The aim was to find the pressure at which the lattice parameter a of Si (P6_3/mmc) reached 3.7610 Å, within 0.0050 Å. This was determined by calculations with SCC-DFTB in DFTB+. At no setting other than 0, 2, 4 and 8 GPa was a run possible.

The run at 4 GPa came first and gave 3.8052 Å. 8 GPa was tried next and gave 3.7616 Å. It had been chosen because the value was too high and because pressure usually shortens the lattice parameters. With this value inside the tolerance, the search was complete after two runs.